# Screening crystals that contain arsenic by transverse speed of sound

Which of 10 crystals that contain arsenic has a transverse speed of sound of 3.3 km/s, within 0.1 km/s? The transverse speed of sound is calculated with PET-MAD-S 1.6 in UPET for one candidate at a time. The volume per atom of every candidate is known from previous calculations and is collected in the following table.

```
candidate      structure  volume per atom (Å³)
Ga6As5N             P31m                  20.4
Al3Ga2AsP4            Cm                  20.9
CaCuAs            P4/nmm                  19.4
Ca2Li2SbAs          Pmm2                  23.5
Al2Ga4As3N3         P3m1                  16.3
Ga4As3N            P-43m                  19.4
AlInAsP             Pmm2                  24.2
Al5Ga3Sb4As4          Pm                  26.0
Al5As2P3            Imm2                  21.4
CdSnAsP       I2_12_12_1                  26.9
```

The choice of candidates rests on earlier results for crystals that contain arsenic: in these, a larger volume per atom usually comes with a lower transverse speed of sound.

For CaCuAs, the first candidate, the calculated transverse speed of sound is 2.7 km/s.

The value falls short of the target, so the search moves to a smaller volume per atom, taking Al2Ga4As3N3 (16.3 Å³). Its result is 3.3 km/s.

The value matches 3.3 km/s within the tolerance, so this is the crystal sought.